Goal: find which of 13 crystals of space group Fmmm has a mean nearest-neighbour distance of 1.67 Å, within 0.04 Å. We calculate the mean nearest-neighbour distance one candidate at a time with SevenNet-0 in SevenNet 0.13.0. Known mean atomic mass values for the candidates:

```
candidate    mean atomic mass (u)
Fe2Co                        56.9
NbMo2                        94.9
Re2W                        185.4
HfSiO4                       45.1
NbW2                        153.5
SiGeO4                       27.5
Cs2NiPd2Se4                  94.8
Li2AgAuO2                    58.5
ZrSiO4                       30.6
Ta2W                        181.9
NbW2Si6                      69.9
FeMo2                        82.6
TiSiO4                       23.3
```

Earlier results for crystals of space group Fmmm show that those with a higher mean atomic mass mostly have a larger mean nearest-neighbour distance, which helps pick the next candidate.

Starting with Fe2Co: 2.43 Å. Too high, so we chose TiSiO4, with a lower mean atomic mass of 23.3 u. It gives 1.69 Å. That settles it: this is the crystal we were looking for.